At which number of layers does the band gap of AlN (P-6m2) come to 2.53 eV within 0.03 eV? This was determined from a series of PBE calculations performed with GPAW 26.7.0. The crystal structures had previously been relaxed with rVV10. Runs are available at 1, 2, 3 and 4 layers and at no other settings.

The initial setting of 4 layers results in 2.30 eV.
Since the first run was made at an extreme setting and the value obtained was too low, the remaining settings all lie on one side. Of these, 2 layers is the next, and it gives 2.53 eV.
As this falls within the tolerance, the search stops, having taken two runs in total.